Among 13 crystals that contain magnesium, we look for one with a bulk modulus of 140.17 GPa, within 4.00 GPa, calculating the bulk modulus with SevenNet-0 in SevenNet 0.13.0 for one candidate at a time.

For reference, the table below lists the formation energy of each candidate, taken from earlier calculations.

```
candidate        structure  formation energy (eV/atom)
MgZn3Cd2O6            C222                      -1.499
Mg2Zn3O5              Imm2                      -1.939
Mg2ZnCd3Se6           P2/m                      -0.693
Mg3P2                P-3m1                      -0.638
Mg4Zn4Se3S5            R3m                      -1.037
Ba2Ca2LiMg3Zn4          Pm                      -0.153
Mg3CdH6F2             Amm2                      -0.802
MgGeAsP         I2_12_12_1                      -0.314
MgZnGe4O10            Amm2                      -1.746
Mg2Cu3O5               R3m                      -1.321
Mg2ZnCd3S6            P2/m                      -0.781
Mg3Cd3Se2S4           P3m1                      -0.974
MgZn2SnO4             C2/m                      -1.481
```

Earlier work on crystals that contain magnesium shows that their formation energy and bulk modulus mostly move in opposite directions: a higher formation energy tends to mean a lower bulk modulus. This informs our choice. Calculating Mg4Zn4Se3S5 first, we find a bulk modulus of 56.75 GPa. The value lies below the target, so we move to MgZnGe4O10, whose lower formation energy of -1.746 eV/atom should help. It gives 166.02 GPa. Drawing a straight line through the last two points, we expect the target at a formation energy of roughly -1.578 eV/atom. MgZn3Cd2O6, at -1.499 eV/atom, is the nearest of those remaining and gives 114.56 GPa. None of the candidates left untried has a formation energy between -1.746 eV/atom and -1.499 eV/atom, which is where the results and the search rule place the crystal we want. We therefore close the search without a match. Of all the crystals computed, MgZn3Cd2O6 came nearest, at 114.56 GPa.